# Finding the right number of layers for the band gap of ZrSe2 (CdI2 type)

Our aim was to tune the number of layers until the band gap of ZrSe2 (CdI2 type) came within 0.010 eV of 0.507 eV. All runs were done in VASP with r2SCAN. The geometries were relaxed first, using PBE+D3(BJ), and then kept fixed for these calculations. Our choice was restricted to the settings we could actually run, which were 1, 2, 3 and 5 layers.

The first run, at 2 layers, gives 0.592 eV. The result is too high. With only one point the direction is unclear, so we checked 1 layer as well: 0.703 eV. That step made things worse, so we turned around and ran 3 layers, which gives 0.543 eV. The direction was right but the step too short. At 5 layers, further along, the result is 0.502 eV. This meets the target of 0.507 eV within the tolerance, which ends the search.